### Step by step: reaching a chosen transverse strain in CuAg (P4/mmm) by changing the strain along [100] under uniaxial stress

We want to find the strain along [100] under uniaxial stress at which CuAg (P4/mmm) has a transverse strain of 0.8 %, allowing 0.1 % either way. Each run is a calculation with PET-OMAD-S in UPET. Runs are available at -2, -1, +1 and +2 % and at no other settings.

The first run, at +2 %, gives -0.9 %. Our current value is too low. Because a crystal that is stretched in one direction usually shrinks across it, the next run uses -1 %, and the result is 0.4 %. From a linear estimate through the last two runs we get about -1.9 %, so we run at the nearest available setting, -2 %. It gives 0.8 %. That is within the tolerance, and no further runs are needed.